## Finding a crystal with a given ionisation energy among films with (100) faces that contain nitrogen

Which crystal has an ionisation energy of 6.301 eV, within 0.100 eV? There are 10 films with (100) faces that contain nitrogen to choose from. We calculate the ionisation energy for one at a time, with PBEsol in VASP. The table lists the mean nearest-neighbour distance for each candidate. These values come from earlier calculations.

```
candidate	crystal structure	film	mean nearest-neighbour distance (Å)
TaNO(100)	C2/m	18.6 Å	1.93
CaGaN(100)	P4/nmm	3.5 Å	1.95
Cu2IN(100)	C2	4.7 Å	1.92
ZnSiN2(100)	Pna2_1	13.1 Å	1.77
GaNO4(100)	I-4	6.8 Å	1.43
RbC2N3(100)	–	9 Å, N at the surface	1.49
Au4IN(100)	I-4m2	7.2 Å	2.17
Ga2InN3(100)	Cmc2_1	14.9 Å	1.95
MgSiN2(100)	Pna2_1	10.6 Å	1.78
AlB2N3(100)	I-4m2	4.1 Å	1.58
```

Earlier results for films with (100) faces that contain nitrogen show that those with a larger mean nearest-neighbour distance mostly have a lower ionisation energy. We use this to choose the next candidate.

Start with Au4IN(100). Its ionisation energy is 4.431 eV. The value is below the target. The next candidate should have a smaller mean nearest-neighbour distance. We take MgSiN2(100), whose mean nearest-neighbour distance is 1.78 Å. The result is 4.828 eV. The result lies below the target. So we turn to RbC2N3(100), which has a smaller mean nearest-neighbour distance of 1.49 Å. Its value is 6.269 eV. This crystal meets the target of 6.301 eV. We stop after three runs.